**Finding the biaxial strain in the (111) plane that gives Na3SbO4 (P-43n) the wanted strain normal to the plane**

I want to find the biaxial strain in the (111) plane at which Na3SbO4 (P-43n) has a strain normal to the plane of -1.3 %, to within 0.3 %. The runs use PBEsol in VASP. For reference, the settings that can be run are -2, -1, +1 and +2 %. Values in between cannot be computed directly.

Starting at -2 %, the calculation gives 2.8 %. So far the result is too high. It is known that a crystal that is stretched in a plane usually gets thinner across it. That points to -1 % as the next setting, and it gives 1.4 %. Linearly, the last two runs point to about +0.9 %. The run at +1 %, as close as the settings allow, gives -1.5 %. This lies within the tolerance of the target, so the search ends here.